Which of 14 crystals that contain oxygen has a shear modulus of 20.1 GPa, within 3.0 GPa? The shear modulus is calculated with SevenNet-l3i5 in SevenNet for one candidate at a time. The formation energy of the candidates, as obtained in earlier calculations, is summarised in the following table.

```
candidate             formation energy (eV/atom)
Zr2Hf3NO4 (R3m)                           -2.141
ScTiGa2O6 (R3)                            -2.450
AlIn3O6 (Cm)                              -1.800
ScAl2InO6 (P-3m1)                         -2.768
Mg2ScGa3O8 (R-3m)                         -2.396
BaSrTiSnO6 (Pmm2)                         -2.653
Mg2ZnCuO4 (P4mm)                          -1.770
LaAs3O9 (C222_1)                          -1.658
NaNb2AgO6 (R3)                            -2.093
AlInO3 (R32)                              -2.200
BaSr5GaBiO2 (P4/mmm)                      -1.419
Hf2SiGeO8 (Pmmm)                          -2.704
ScInCu2O4 (C2/m)                          -1.754
HfSnO4 (P-42_1m)                          -2.565
```

Among crystals that contain oxygen, a higher formation energy mostly goes with a smaller value of shear modulus, according to earlier results. The search makes use of this. For AlIn3O6, the first candidate, the calculation gives 29.4 GPa. The result lies above the target. The search therefore moves to ScInCu2O4, whose formation energy is higher at -1.754 eV/atom, and obtains 36.5 GPa. The result for ScInCu2O4 moved away from the target, against the rule of thumb, so the formation energy does not account for everything. The search continues. To bring the value down, the next candidate is BaSr5GaBiO2, with a higher formation energy of -1.419 eV/atom. Its result is 16.1 GPa. This result is too low, so the next candidate has a lower formation energy: LaAs3O9, with -1.658 eV/atom. It gives 19.5 GPa. With this result the search for a crystal matching 20.1 GPa is complete.